Question: at which pressure does the volume per atom of TaVO5 (I4mm) reach 16.501 Å³, within 0.030 Å³? We answer this with PBEsol calculations in Quantum ESPRESSO 7.5. Runs are only possible at 0, 2, 4 and 6 GPa.

The first run, at 0 GPa, gives 16.949 Å³. The search stands at a value that is too high. It is known that pressure lowers the volume per atom. Following that, the next setting is 2 GPa. It gives 16.720 Å³. Drawing a straight line through the last two results gives about 3.9 GPa. The next run is at 4 GPa, the nearest option. The result is 16.501 Å³. This matches 16.501 Å³ within the tolerance. No further runs are needed.